# Finding the strain along [010] under uniaxial stress that gives GaIn3Sb3As (Pmm2) a chosen minimum direct gap

The task: find the strain along [010] under uniaxial stress at which GaIn3Sb3As (Pmm2) has a minimum direct gap of 0.165 eV, within 0.006 eV. We calculate with HSEsol in VASP. All structures here are relaxed beforehand with PBEsol. The answer has to come from a fixed set of settings, because runs are possible only at -0.8, 0, +0.8 and +1.6 %.

We start with 0 % and obtain 0.253 eV.

The value lies above the target. A single run gives no direction, so we add a second run at +1.6 %, which gives 0.164 eV.

We are now within the tolerance, so no further run is needed. The search takes two runs in total.

Exactly 0.165 eV corresponds, by interpolation between the runs, to about +1.582 %.